The task is to set the biaxial strain in the (0001) plane so that the volume per atom of WMoTe2S2 (P3m1) is 20.06 Å³, give or take 0.04 Å³. We use SevenNet-0+D3(BJ) calculations in SevenNet 0.13.0. The runs are limited to -1.5, -0.75, 0, +0.75 and +1.5 %.

The first result, at 0 %, is 20.18 Å³. It is known that stretching a crystal usually gives it more volume. The current value is too high, so the next setting was -1.5 %. This run gave 19.76 Å³.

From the last two runs, a straight line puts the target near -0.43 %. We use -0.75 %, which is nearest. This gives 19.96 Å³. -0.75 % and 0 % are neighbouring settings. Their results enclose the target of 20.06 Å³. Still, both miss the tolerance. The nearer result is for -0.75 %, at 19.96 Å³. A straight line between them meets the target at about -0.41 %.